Search over strain along [001] under uniaxial stress for YScAlN3 (Imm2): the mean nearest-neighbour distance should come to 2.1506 Å within 0.0009 Å. Calculations: LDA, VASP 6.6.1. The available settings are 0, +1.2, +2.4 and +3.6 %, and no runs can be made at other values.

The first run, at +1.2 %, gives 2.1457 Å.

Current value: too low. It is known that stretching a crystal usually moves its atoms apart. This points to +2.4 % as the next setting, and it gives 2.1506 Å. This is within the tolerance, so the search ends.